**Tuning the density of TaNb4VC2N4 (Cm) by strain along [100] under uniaxial stress**

We look for the strain along [100] under uniaxial stress that brings the density of TaNb4VC2N4 (Cm) to 9.063 g/cm³, to within 0.007 g/cm³, with PBEsol calculations run in VASP. Calculations are limited to the settings -1, 0, +1 and +2 %.

Starting point: 0 %, giving 9.017 g/cm³. The value so far is too low. Since stretching a crystal usually lowers its density, the next setting is -1 %, which gives 9.066 g/cm³.

The result is close enough to 9.063 g/cm³, and the search ends here. Between the runs, interpolation gives about -0.94 % for a value of exactly 9.063 g/cm³.